At which thickness of a film with (010) faces does the mean nearest-neighbour distance of NbWSi2Ge2 (Cm) reach 2.597 Å, within 0.002 Å? PET-OMAD-S calculations in UPET answer this. No setting other than 4.9, 6.6, 8.2 and 9.8 Å can be run.

A first calculation at 4.9 Å yields 2.563 Å. An extreme setting was tried first. Its result falls short of the target, which leaves settings on one side only. Next: 6.6 Å, with 2.582 Å.

The change helped but was not enough. At 8.2 Å, further along, the result is 2.597 Å. The result is close enough to 2.597 Å, and the search ends here.

Below are the runs described above, in order of execution.

\begin{tabular}{lr}
\hline
thickness (Å) & mean nearest-neighbour distance (Å) \\
\hline
4.9 & 2.563 \\
6.6 & 2.582 \\
8.2 & 2.597 \\
\hline
\end{tabular}